### Screening crystals of space group Cm for a target formation energy

Of 10 crystals of space group Cm, the aim was to identify one with a formation energy of −0.94 eV/atom, to within 0.04 eV/atom. The formation energy was obtained with PBEsol in VASP, candidate by candidate. Before the search, the mean nearest-neighbour distance of every candidate was available from earlier work, and these values were tabulated as follows.

```
candidate	mean nearest-neighbour distance (Å)
AlInSbP	2.53
Al4Ga3InN8	1.91
AlGa3Sb4	2.65
Cu4Hg2GePbSe2S6	2.33
MgZnCd2Te4	2.72
ReW3O12	1.84
TaSi5Ge3C3	2.02
Cs2IBrO6	2.04
SiSn7	2.72
GaSb11	2.87
```

For crystals of space group Cm, a larger mean nearest-neighbour distance had mostly coincided with a higher formation energy in earlier results, so candidates were selected with this in mind.

First, AlInSbP was calculated, with a result of −0.15 eV/atom. As the result lay above the target, TaSi5Ge3C3 was taken next for its smaller mean nearest-neighbour distance of 2.02 Å, and it gave 0.19 eV/atom. The calculation for TaSi5Ge3C3 did not follow the rule of thumb and led away from the target, so the mean nearest-neighbour distance was not the only factor. Further candidates were then tried. Since the result was too high, the next candidate was chosen with a smaller mean nearest-neighbour distance. This was ReW3O12 (1.84 Å), which gave −2.06 eV/atom. The last two results, joined by a straight line, pointed to a mean nearest-neighbour distance of about 1.93 Å. The nearest remaining candidate, Al4Ga3InN8 with 1.91 Å, gave −0.96 eV/atom. It was thus the crystal the search had aimed at, and no further candidates were examined.